# Selecting among crystals that contain yttrium by mean nearest-neighbour distance

Using PBEsol in Quantum ESPRESSO 7.5, we calculate the mean nearest-neighbour distance of 10 crystals that contain yttrium one by one until a value of 2.6340 Å, within 0.0300 Å, is found.

The table below gives the known mean atomic mass for every candidate.

```
candidate   structure  mean atomic mass (u)
Y2ScAlN4         P2/m                    38
La3YTi4O12      Im-3m                    44
Ca3Y3Sn2         Pmmm                    78
YCoIr4           Cmmm                   153
YScAl2N4          R3m                    30
YSc2In2N5        I4mm                    48
YScBN3           I4mm                    31
YScHf2O7           C2                    55
YBiCl6         P4/mmm                    64
YSc2In3N6        C2/m                    51
```

For crystals that contain yttrium, earlier results indicate that the mean nearest-neighbour distance is mostly larger where the mean atomic mass is higher. This trend guides the search.

1. As the first candidate, Y2ScAlN4 has a mean nearest-neighbour distance of 2.2462 Å.
2. This is below the target, so a crystal with a higher mean atomic mass is next: YBiCl6, with 64 u. It gives 2.6232 Å.

This matches the target of 2.6340 Å, so the search ends with this crystal.